### Finding the pressure that gives CuBiS2 (P3m1) a target mean nearest-neighbour distance

This search looks for the pressure that brings the mean nearest-neighbour distance of CuBiS2 (P3m1) to 2.3360 Å within 0.0030 Å, using VASP with PBEsol. The settings available for a run are 0, 2, 4 and 6 GPa, and nothing in between.

At 0 GPa, the first calculation comes out at 2.3810 Å. So far the value is too high, and pressure usually brings the atoms closer together. That points to 4 GPa as the next setting, and it gives 2.3344 Å. At 4 GPa we reach 2.3344 Å, so the target is met. In all, two runs were needed. An interpolation between the calculated points puts exactly 2.3360 Å at around 3.86 GPa.